Which of 12 films with (11-20) faces has an ionisation energy of 5.58 eV, within 0.08 eV? The ionisation energy is calculated with r2SCAN in VASP 6.6.1, one candidate at a time. From earlier calculations, the candidates have the following band gaps.

| candidate | crystal structure | film | band gap (eV) |
|---|---|---|---|
| MgZnSeS(11-20) | R3m | 8.1 Å | 3.09 |
| MgZnO2(11-20) | P3m1 | 6.5 Å | 2.73 |
| InSb(11-20) | wurtzite | 4.7 Å | 1.61 |
| BaS(11-20) | NiAs type | 6.6 Å | 1.93 |
| GeC5(11-20) | P3m1 | 8.3 Å | 0.63 |
| CdTe(11-20) | wurtzite | 11.5 Å | 1.92 |
| ScInO3(11-20) | R3c | 10.8 Å | 2.55 |
| In2SbAs(11-20) | P3m1 | 6.7 Å | 0.98 |
| AlInAs2(11-20) | P3m1 | 12.4 Å | 1.46 |
| Hg2SeS(11-20) | P3m1 | 10.6 Å | 0.81 |
| TiO2(11-20) | P6_222 | 9.5 Å | 3.39 |
| SnPb4TeS4(11-20) | R3m | 4.2 Å | 1.60 |

For films with (11-20) faces, earlier results link a larger band gap mostly to a higher ionisation energy. The next candidate is picked accordingly.

Start with SnPb4TeS4(11-20): 4.69 eV.

Too low. Next is MgZnO2(11-20), whose band gap is larger (2.73 eV). Result: 5.94 eV.

The last two results, joined by a straight line, point to a band gap near 2.40 eV. ScInO3(11-20), at 2.55 eV, comes nearest and gives 6.81 eV.

The rule of thumb fails for ScInO3(11-20): its result is further from the target. Band gap does not settle it, so the search continues. To come down, the search turns to a smaller band gap: CdTe(11-20) (band gap 1.92 eV) yields 5.63 eV.

This is the crystal sought. The search took four runs.